# Picking out one of the crystals of three elements by its volume per atom

Which of 10 crystals of three elements has a volume per atom of 20.504 Å³, within 0.700 Å³? To find out, we calculate the volume per atom with r2SCAN+D3(BJ) in the unnamed code, one candidate at a time. For each candidate we already know the mean atomic mass, as the following table shows.

```
candidate,structure,mean atomic mass (u)
Y3NbO7,Cmcm,43
Sr2SiO4,I4/mmm,38
Ti4Te5S3,Cm,77
ZrSi3S8,P-3m1,36
BaTiS3,P4mm,56
Zn2SeS,Cm,60
Hf4Te5S3,Cm,121
TaWS4,R3m,82
Zr4Te5S3,Cm,92
Li2SiF6,P321,17
```

Our choice was guided by earlier results for crystals of three elements, which show that those with a higher mean atomic mass mostly also have a larger volume per atom.

The calculation for Ti4Te5S3, the first candidate, gives 24.541 Å³. This is too high, so we next take a crystal with a lower mean atomic mass: Zn2SeS, whose mean atomic mass is 60 u. It gives 20.775 Å³. This crystal is therefore the one we set out to find, with 20.504 Å³ as the target, and no further candidates needed checking.